Determination of the biaxial strain in the (100) plane at which Sb4TeSe4O (Cm) attains a specified volume per atom

The aim is a volume per atom of 26.09 Å³ (tolerance 0.02 Å³) for Sb4TeSe4O (Cm), to be reached by adjusting the biaxial strain in the (100) plane. All runs are carried out with VASP at the PBE+D3(BJ) level. No settings other than -1.5, -1, -0.5 and 0 % are available for runs.

Starting at 0 %, the calculation yields 26.39 Å³. A value that is too high has been obtained up to this point. Given that stretching a crystal usually gives it more volume, the next run is made at -0.5 %. The result is 26.24 Å³. The last two runs, joined by a straight line, put the target at roughly -1.00 %. The run is made at -1 %, the nearest available setting, and gives 26.09 Å³. The tolerance is met, and no further runs are needed. In all, three runs were made.